For AlN (wurtzite), where does the mean nearest-neighbour distance hit 1.5632 Å, to within 0.0050 Å, as we vary the share of Al replaced by B? We find out with MACE-MPA-0+D3(BJ) in MACE. Keep in mind, though, that runs are possible at 0, 33.3, 66.7, 83.3 and 100 % and nowhere in between.

We start at 0 %, which gives 1.8896 Å.

The first run lay at the limit of the available settings, and its value is too high. Of the settings left, 66.7 % is taken next. The result is 1.6218 Å.

Drawing a straight line through the last two points puts the target near 81 %, so we go to 83.3 %, the closest available setting, and get 1.5785 Å.

Since the last step went the right way without reaching the target, 100 % is next, and it gives 1.5527 Å.

What we end up with is a target, 1.5632 Å, caught between 83.3 % and 100 %, two adjacent settings whose results both miss it by more than the tolerance. Of the two, 100 % comes closer, giving 1.5527 Å, and a linear estimate between them places the target at about 93 %.